The task is to pick out, from 16 crystals that contain strontium, one that has a bulk modulus of 127.0 GPa within 5.0 GPa. We calculate the bulk modulus for a single candidate at a time with MACE-MPA-0, run in MACE.

For each candidate we also know the formation energy from previous calculations. These values are collected in the following table.

\begin{tabular}{lrr}
\hline
candidate & structure & formation energy (eV/atom) \\
\hline
SrMgPt6O8 & Pm-3 & -1.08 \\
SrScFe4Ge4 & C2/m & -0.29 \\
BaSrGa2As2 & Pm & -0.72 \\
Ba2SrZr3O9 & P-3m1 & -3.37 \\
Sr2ZrHfO6 & C2/m & -3.48 \\
BaSrPb2O6 & Fm-3m & -1.80 \\
SrZr2PbO6 & Pmm2 & -2.98 \\
Sr2GePbO6 & P4/mmm & -2.02 \\
SrMgS2 & R-3m & -1.72 \\
BaSrAlGa7 & Cm & -0.43 \\
Sr3ZnO & Pm-3m & -1.14 \\
Sr2ZrSnO6 & P4/m & -2.88 \\
SrTaZn4Sb4 & P2/m & -0.10 \\
Sr3PN & Pm-3m & -0.80 \\
SrRuO3 & C2/m & -1.89 \\
SrMgCuBi2 & P3m1 & -0.33 \\
\hline
\end{tabular}

Earlier work on crystals that contain strontium shows a trend that helps here, since a higher formation energy tends to come with a lower bulk modulus. Following this trend, we can pick the next candidate more sensibly.

1. A first calculation for Sr3ZnO gives 31.0 GPa.
2. Since the result is too low, the next candidate should have a lower formation energy. Ba2SrZr3O9, at −3.37 eV/atom, gives 151.6 GPa.
3. From a linear estimate based on the last two results, the target lies at a formation energy of about −2.92 eV/atom. Among those left, Sr2ZrSnO6 is nearest (−2.88 eV/atom) and gives 140.0 GPa.
4. Estimate by straight line: formation energy ≈ −2.33 eV/atom. Next Sr2GePbO6 (−2.02 eV/atom): 126.3 GPa.

The calculation for Sr2GePbO6 gives 126.3 GPa, which meets the target of 127.0 GPa. The search took four runs.